Out of 10 crystals that contain zinc, we want one whose minimum direct gap comes to 3.19 eV, with a tolerance of 0.07 eV. The minimum direct gap is computed with mBJ in VASP, one candidate after another. The geometries come from an earlier relaxation with PBEsol. The following table gives the known mean atomic mass for each candidate.

| candidate | structure | mean atomic mass (u) |
|---|---|---|
| Ba2ZnMoO6 | Fm-3m | 53.2 |
| ZnCdSiO4 | Imma | 38.6 |
| LiZnPS4 | I-4 | 33.1 |
| Mg2Zn3O5 | R3m | 32.5 |
| Mg2Zn3CdSe6 | P3m1 | 69.2 |
| Zn3GaInO6 | R3m | 43.3 |
| MgZn2CdO4 | P3m1 | 41.4 |
| Mg3ZnGe2O8 | R-3m | 29.4 |
| ZnO | rock salt | 40.7 |
| ZnGeN2 | Pna2_1 | 41.5 |

Among crystals that contain zinc, a higher mean atomic mass mostly goes with a smaller minimum direct gap, according to earlier results. That helps us decide which candidate to try.

1. We start with Mg2Zn3CdSe6, which gives 2.51 eV.
2. We are below the target. The next crystal, Ba2ZnMoO6, has a lower mean atomic mass (53.2 u) and gives 3.08 eV.
3. That is too low, so we move to a crystal with a lower mean atomic mass: Zn3GaInO6, at 43.3 u. It gives 2.76 eV.
4. The result for Zn3GaInO6 breaks the rule of thumb, a reminder that the mean atomic mass is not the only factor. The search continues. Since the result is too low, the next candidate should have a lower mean atomic mass. We take ZnCdSiO4 (38.6 u) and get 3.22 eV.

This crystal meets the target of 3.19 eV within the tolerance, so we stop after four runs.